A search for a wanted band gap among crystals that contain calcium

We search 8 crystals that contain calcium for one with a band gap of 1.34 eV. A deviation of up to 0.30 eV is accepted. Each candidate is calculated in turn with HSE06 in VASP. Before these calculations, the structures were relaxed with another method. That method was PBEsol. We know the mean atomic mass of each candidate in advance. The table shows these values.

| candidate | mean atomic mass (u) |
|---|---|
| CaHfAl2O6 (R32) | 37 |
| CaSO4 (F-43m) | 23 |
| CaZrAu2S4 (Pc) | 82 |
| Ba2CaBiN (P4/mmm) | 108 |
| CaHg2Sb2 (P-3m1) | 137 |
| BaCaTi2O6 (P4/mmm) | 37 |
| CaSc2ZrO6 (P2_1/c) | 32 |
| KCaF3 (cubic perovskite) | 27 |

Earlier results for crystals that contain calcium show a pattern. Those with a higher mean atomic mass mostly have a smaller band gap. This guides our choice among them.

First, CaSO4 is calculated. Its band gap is 6.63 eV. This is above the target. A higher mean atomic mass should help. Ba2CaBiN has a mean atomic mass of 108 u, and its result is 0.15 eV. By a straight line through the last two results, the target lies near a mean atomic mass of 92 u. We take CaZrAu2S4, whose mean atomic mass of 82 u is closest among those left. It gives 1.98 eV. This search did not find a suitable crystal. For the target of 1.34 eV, the wanted mean atomic mass should lie between 82 u and 108 u. This range follows from the results so far and from the rule used in the search. No candidate still to be tried falls in it. The closest result in three runs was 1.98 eV, found for CaZrAu2S4.